A search among crystals of space group R-3 for a chosen shear modulus

The task is to identify, from 11 crystals of space group R-3, a crystal whose shear modulus equals 18.09 GPa within 3.00 GPa. I proceed candidate by candidate, calculating the shear modulus with PET-OMAD-S in UPET 0.3.1.

Earlier calculations provide the mean nearest-neighbour distance of every candidate, and I collect them here.

```
candidate	mean nearest-neighbour distance (Å)
Li2TaNbO6	1.982
MgPdF6	1.927
Sn	2.861
CaMgC2O6	1.478
CaMgSi2O6	1.853
CdPdF6	1.959
MgSiS3	2.339
Mg6WSeO12	1.908
MgSiSe3	2.491
SnPb6S7	2.912
MgSiO3	1.818
```

My choice is guided by earlier results for crystals of space group R-3, in which those with a larger mean nearest-neighbour distance mostly show a lower shear modulus.

1. A first calculation, for MgSiSe3, gives 31.36 GPa.
2. Too high. The next choice is therefore Sn, with a larger mean nearest-neighbour distance of 2.861 Å. Its result is 19.84 GPa.

The search is over: this is the crystal that meets the target of 18.09 GPa.